### Searching crystals of space group R3m for a chosen volume per atom

The target is a volume per atom of 10.333 Å³, within 0.500 Å³, and the candidates are 13 crystals of space group R3m. Calculations with MACE-MPA-0 in MACE 0.3.16 are run for one of them at a time. We already know the mean atomic mass of all candidates, as follows.

\begin{tabular}{lr}
\hline
candidate & mean atomic mass (u) \\
\hline
SiC & 20.0 \\
GeSn2C & 80.5 \\
MgCo4O8 & 29.8 \\
CaAlInO4 & 35.1 \\
HfTi4Al2N7 & 37.3 \\
Ta2Ni3Ru2Si8 & 64.3 \\
NbCrCN & 42.7 \\
Si4Ge4SnC & 53.4 \\
SiGe3 & 61.5 \\
ScAlCdO4 & 35.5 \\
LiNbO3 & 29.6 \\
In4CdAs4O & 88.7 \\
CoNiSi2As2 & 53.9 \\
\hline
\end{tabular}

Among crystals of space group R3m, a higher mean atomic mass has mostly gone with a larger volume per atom in earlier results. We use this to decide which candidate to try.

Our first choice is GeSn2C. The result is 22.234 Å³.

We are above the target, so we move to a lower mean atomic mass and take ScAlCdO4 (35.5 u). The result is 12.142 Å³.

Treating the last two results as lying on a straight line, we expect the target near a mean atomic mass of 27.4 u. We take LiNbO3, whose mean atomic mass of 29.6 u is closest, and get 13.056 Å³.

Contrary to the rule of thumb, LiNbO3 took us further from the target. The mean atomic mass alone does not decide the outcome, and we carry on. Since the value is too high, we pick a candidate with a lower mean atomic mass. That is SiC, at 20.0 u, which yields 10.572 Å³.

That matches the target of 10.333 Å³, so this crystal is the one sought.